Which of 12 crystals of four elements has a mean nearest-neighbour distance of 1.89 Å, within 0.04 Å? Candidates were calculated one at a time with rSCAN in GPAW.

The table below lists the known mean atomic mass of each candidate.

\begin{tabular}{lrr}
\hline
candidate & structure & mean atomic mass (u) \\
\hline
GeAs2Te3S & Imm2 & 91.0 \\
GaIn3SbP3 & Pm & 78.6 \\
Ba2Cu2AsP & P-6m2 & 84.6 \\
GaInCu2O4 & P-3m1 & 47.0 \\
MgHgTeSe & R3m & 107.9 \\
CuBSeS & P-4 & 46.3 \\
Mg4SiSnO8 & F-43m & 26.6 \\
SrZrAl2O6 & I-42m & 32.9 \\
SrLi4TeC & R3m & 36.4 \\
MgSnPbS3 & P3m1 & 74.4 \\
YAl2GaN4 & P3m1 & 33.6 \\
YScSi2O7 & C2 & 27.5 \\
\hline
\end{tabular}

Previous results for crystals of four elements indicated that the mean nearest-neighbour distance mostly rose with the mean atomic mass, those with a higher mean atomic mass having a larger mean nearest-neighbour distance. The search followed this.

First, GeAs2Te3S was calculated: 2.53 Å. The value was above the target. A lower mean atomic mass was needed, and GaInCu2O4, at 47.0 u, gave 1.91 Å. Its result matched 1.89 Å within the tolerance, which made it the crystal looked for.